### Selecting by minimum direct gap among crystals that contain selenium

The task is to identify, from 13 crystals that contain selenium, a crystal whose minimum direct gap equals 0.5 eV within 0.1 eV. I proceed candidate by candidate, calculating the minimum direct gap with LDA in GPAW. The crystal structures used here had previously been relaxed with HSE06+D3. I list here the mean atomic mass of the candidates, a quantity already available for all of them.

| candidate | mean atomic mass (u) |
|---|---|
| Se2C (P4_2/mnm) | 56.65 |
| H3SeC4 (P2_1/c) | 16.25 |
| Bi6Te3Se4S2 (Cm) | 134.45 |
| Bi6Te3Se4S2 (P-1) | 134.45 |
| InSe (P6_3/mmc) | 96.90 |
| MoSe2 (R3m) | 84.63 |
| Ga8Se5S3 (P3m1) | 65.55 |
| Bi6Te3Se4S2 (C2/m) | 134.45 |
| GaSe (P-6m2) | 74.35 |
| AsSe2 (C2) | 77.62 |
| Bi4Sb2Se3 (P-3m1) | 146.26 |
| Bi4As2Se3 (P-3m1) | 135.85 |
| Al2Se5 (C2/m) | 64.12 |

For crystals that contain selenium, previous results indicate that the minimum direct gap is mostly smaller when the mean atomic mass is higher. This tells me which candidate to take next.

For H3SeC4, the first candidate, I obtain 2.5 eV.

As the value is too high, I went on to Bi6Te3Se4S2 (P-1), whose mean atomic mass of 134.45 u is higher. The calculation gives 0.9 eV.

Since the value exceeds the target, the next candidate should have a higher mean atomic mass. I chose Bi4Sb2Se3 (146.26 u) and obtained 0.5 eV.

This crystal is the one sought, and three runs were enough to find it.